### Selecting one of the crystals that contain tellurium by minimum direct gap

Which of 13 crystals that contain tellurium has a minimum direct gap of 1.01 eV, within 0.08 eV? I calculated the minimum direct gap with HSE06@PBE in GPAW, one candidate at a time. Before the calculations, the crystal structures had been relaxed with r2SCAN.

The known mean atomic mass of the candidates is as follows.

```
candidate	mean atomic mass (u)
Mg2PbTe2Se (Imm2)	98
Zn2Cd3HgTe6 (Cm)	120
Zn3TeSeS (P3m1)	72
MgCdHg2Te4 (Pmm2)	131
Mg5HgTe6 (Cm)	91
Mg3TeSeS (P3m1)	52
Zn4TeSeS2 (P3m1)	67
LiGaTe2 (I-42d)	83
KTeCN (Pbcm)	48
Ge2Bi2Te5 (Cm)	133
K2Te (antifluorite)	69
MgTe (P6_422)	76
LiAlTe2 (I-42d)	72
```

I relied on a trend seen in earlier results for crystals that contain tellurium: where the mean atomic mass is higher, the minimum direct gap mostly falls.

The first candidate is LiGaTe2, and its minimum direct gap comes out as 2.45 eV.

Since the result is too high, the next candidate has a higher mean atomic mass. I chose Zn2Cd3HgTe6 (120 u), which gives 1.12 eV.

The linear estimate from the last two results is a mean atomic mass of about 123 u. Among the remaining crystals, MgCdHg2Te4 with 131 u is nearest, and its result is 0.98 eV.

So this is the crystal that the search was meant to find, reached after three runs.